# Searching among crystals that contain oxygen for a given maximum zone-centre phonon frequency without LO shift

The question is which of 10 crystals that contain oxygen has a maximum zone-centre phonon frequency without LO shift of 1166.6 cm⁻¹ to within 20.0 cm⁻¹. The maximum zone-centre phonon frequency without LO shift is obtained candidate by candidate from r2SCAN+D3(BJ)-ATM calculations in the unnamed code.

For each candidate, the mean atomic mass is known in advance, as the following table shows.

| candidate | structure | mean atomic mass (u) |
|---|---|---|
| SiO2 | P3_221 | 20 |
| LaAl2BiO6 | P4/mmm | 50 |
| ZnO | rock salt | 41 |
| Ti2AlCuO6 | R3 | 28 |
| Zr2SiGeO8 | I-4m2 | 34 |
| YAgO2 | R-3m | 57 |
| Ti2SiGeO8 | I-4m2 | 27 |
| CaInAsO | P6_3mc | 61 |
| LuYV2O8 | I-4 | 41 |
| GeO2 | I-42d | 35 |

To decide which candidate to try, we rely on earlier results for crystals that contain oxygen, in which those with a higher mean atomic mass mostly have a lower maximum zone-centre phonon frequency without LO shift.

1. Ti2AlCuO6 is calculated first, and its maximum zone-centre phonon frequency without LO shift is 733.0 cm⁻¹.
2. That is too low, so the next candidate should have a lower mean atomic mass: SiO2, with 20 u, which gives 1160.8 cm⁻¹.

SiO2 meets the target of 1166.6 cm⁻¹ with 1160.8 cm⁻¹, after two runs.